**Finding the strain along [111] under uniaxial stress at which AlCo4SiO8 (F-43m) attains a chosen volume per atom**

I sought the strain along [111] under uniaxial stress at which the volume per atom of AlCo4SiO8 (F-43m) reaches 9.90 Å³ within 0.01 Å³, using PBE calculations in the unnamed code. Calculations can be carried out only at the following settings: -2.4, -1.2, 0, +1.2 and +2.4 %.

I began at −1.2 % and obtained 9.86 Å³. Given that stretching a crystal usually gives it more volume, and that the value so far was too low, the appropriate next setting was 0 %. At this setting I found 9.90 Å³. This is close enough to 9.90 Å³ to fall within the tolerance, so no further runs were needed.